Target: a density of states near the Fermi level of 1.5 states/eV per atom, within 0.1 states/eV per atom. Candidates: 13 crystals with the bcc structure. Method: LDA in GPAW, one candidate at a time.

Earlier calculations provide the volume per atom for all candidates, as listed here.

| candidate | volume per atom (Å³) |
|---|---|
| Cr | 10.9 |
| Tl | 27.0 |
| Pb | 28.6 |
| Fe | 10.5 |
| Co | 10.3 |
| Mo | 15.0 |
| V | 12.6 |
| In | 24.5 |
| Ir | 14.3 |
| Nb | 17.0 |
| Au | 16.9 |
| W | 15.4 |
| Ru | 13.4 |

Among crystals with the bcc structure, a larger volume per atom mostly goes with a lower density of states near the Fermi level. Earlier results show this, and the search uses it. The search begins with Au, which gives 0.3 states/eV per atom. The result is below the target. Next is Co, whose volume per atom is smaller, at 10.3 Å³. It gives 1.5 states/eV per atom. This is the crystal the search looked for.